**Screening of crystals that contain sulfur for a target maximum zone-centre phonon frequency without LO shift**

The task is to find, among 11 crystals that contain sulfur, one with a maximum zone-centre phonon frequency without LO shift of 164 cm⁻¹ within 8 cm⁻¹. Candidates are calculated one by one with PET-OMAD-S in UPET. The volume per atom of each candidate is known from earlier calculations and is listed below.

| candidate | structure | volume per atom (Å³) |
|---|---|---|
| Cd2TeS | P3m1 | 29.26 |
| GaAgSnS4 | I-4 | 23.26 |
| CdHgTeS | P3m1 | 29.51 |
| Cd3Hg3SeS5 | P3m1 | 25.58 |
| Mg2ZnGeS4 | P4mm | 17.42 |
| Ba2AuSbS4 | Pmmm | 28.05 |
| K2S | antifluorite | 32.88 |
| In3CuSb2S2 | P-4m2 | 26.99 |
| PdPtS2 | Pmm2 | 18.34 |
| SiGe3S8 | R-3m | 18.31 |
| ZnIn4P4S | R3m | 24.35 |

Earlier results for crystals that contain sulfur show that those with a larger volume per atom mostly have a lower maximum zone-centre phonon frequency without LO shift. This guides the choice among the candidates.

The search starts with PdPtS2, which gives 443 cm⁻¹.

The result is too high. A crystal with a larger volume per atom follows, CdHgTeS at 29.51 Å³, and gives 237 cm⁻¹.

Too high, so the search moves to a larger volume per atom. The choice is K2S, with 32.88 Å³, which gives 163 cm⁻¹.

This is the crystal that was looked for, and the search stops here.